### Looking for the right mean nearest-neighbour distance among crystals that contain calcium

Which of 12 crystals that contain calcium has a mean nearest-neighbour distance of 2.8729 Å, within 0.0500 Å? Calculations with PBEsol+D3 in SIESTA, one candidate at a time, can find out.

Already on hand for all candidates is the mean atomic mass, given below.

| candidate | structure | mean atomic mass (u) |
|---|---|---|
| CaF2 | rutile | 26 |
| CaCdC2O6 | R-3 | 27 |
| CaH2 | fluorite | 14 |
| Ca2AsCl | R-3m | 48 |
| Ca2AsBr | R-3m | 59 |
| CaF2 | Pnma | 26 |
| CaC2 | I4/mmm | 21 |
| CaS | rock salt | 36 |
| Ca4H7F | P-43m | 16 |
| Ca2MgZnI2N2 | Cmm2 | 56 |
| CaMg2Bi2 | P-3m1 | 101 |
| Ca3GeO | Pm-3m | 42 |

Earlier results for crystals that contain calcium show that those with a higher mean atomic mass mostly have a larger mean nearest-neighbour distance as well, which helps guide the choice. Starting with CaCdC2O6, the calculation gives 1.5040 Å. Below the target, then. Next in line is CaMg2Bi2, chosen for its higher mean atomic mass of 101 u, and it gives 2.9813 Å. Since the value is above the target, Ca2AsBr follows, its mean atomic mass of 59 u being lower. It returns 2.9176 Å. That matches the target of 2.8729 Å, so this crystal is the one sought.